This search looked for the biaxial strain in the (110) plane that gave Si5Ge (I-4m2) a mean nearest-neighbour distance of 2.352 Å, within 0.001 Å. The mean nearest-neighbour distance was calculated with PBEsol, using GPAW. Runs were possible only at the settings -1.5, -1, -0.5 and 0 %, so the calculations were limited to these values.

The search began at 0 %, with a result of 2.365 Å. At this point the value was too high. From physics, stretching a crystal usually moves its atoms apart. Following this, -1 % was run next and gave 2.356 Å. From a straight line through the two most recent runs, the target lay at about -1.44 %. The next run was made at -1.5 %, the nearest available setting, and gave 2.351 Å. This met the target of 2.352 Å within the tolerance, so the search was complete.

All the runs described above are listed in the table below, in the order in which they were carried out.

```
strain (%),mean nearest-neighbour distance (Å)
0,2.365
-1,2.356
-1.5,2.351
```